# Maximum zone-centre vibration frequency of SnO2 (Pbcn) as a function of share of Sn replaced by Ge

The aim is to find the share of Sn replaced by Ge at which SnO2 (Pbcn) has a maximum zone-centre vibration frequency of 716.2 cm⁻¹ to within 4.0 cm⁻¹. Each run is a PBEsol calculation in VASP. The accessible settings are limited to 0, 25, 50, 75 and 100 %.

A first calculation at 50 % returns 746.0 cm⁻¹. The value is too high, but a single point gives no direction. At 0 % the result is 713.5 cm⁻¹. That matches the target of 716.2 cm⁻¹ within the tolerance, and the search stops here. The interpolated setting for exactly 716.2 cm⁻¹ is about 4.2 %.